To find the biaxial strain in the (0001) plane at which Ta2Co9Mo (R3m) has a density of 12.186 g/cm³ (within 0.030 g/cm³), I ran a series of LDA calculations in SIESTA. Please keep in mind that only -1.6, -0.8, 0, +0.8 and +1.6 % can be computed. Intermediate settings are not accessible.

At -1.6 %, the calculation gives 12.587 g/cm³. Because stretching a crystal usually lowers its density, and the current value is too high, the appropriate next step is -0.8 %. The run there gives 12.447 g/cm³.

Linearly, the target would be reached at about +0.69 %. The nearest setting available is +0.8 %, and it yields 12.178 g/cm³. The result is within the tolerance, which ends the search after three runs.